Finding the biaxial strain in the (010) plane at which SnS (Pnma) reaches a target density

We sought the biaxial strain in the (010) plane at which the density of SnS (Pnma) reaches 5.04 g/cm³, within 0.02 g/cm³, using r2SCAN calculations in the unnamed code. Within this study, runs can be made at -2.4, -1.2, 0, +1.2 and +2.4 % and at no other setting.

The first run, at +1.2 %, gives 4.81 g/cm³. At this stage the result was too low. It is known that stretching a crystal usually lowers its density, so -1.2 % was chosen next, giving 4.99 g/cm³. At -2.4 %, the setting closest to the linear estimate of -1.9 %, the result is 5.07 g/cm³. Linear interpolation between the results for the adjacent settings -2.4 % and -1.2 % reaches the target of 5.04 g/cm³ at about -1.9 %, but no available setting lies there. Both results fall outside the tolerance, and the closer one, 5.07 g/cm³, belongs to -2.4 %.